The task is to find the strain along [0001] under uniaxial stress at which CoNi2Pt2Si4 (P3m1) has a uniaxial stress of 1.18 GPa, to within 0.10 GPa. The calculations use PBE in VASP 6.6.1. The runs were limited to -1, -0.5, +0.5 and +1 %, and any answer has to be chosen from among these settings.

The search starts at -1 %, and the value there is -1.29 GPa. Because more stretching needs more tensile stress, a result that is too low tells us which side to search on. The next run uses -0.5 % and gives -0.64 GPa. A linear estimate from the last two results puts the target near +0.90 %. We run the closest available setting, +1 %, and obtain 1.20 GPa. This meets the target within the tolerance, and the search stops after three runs.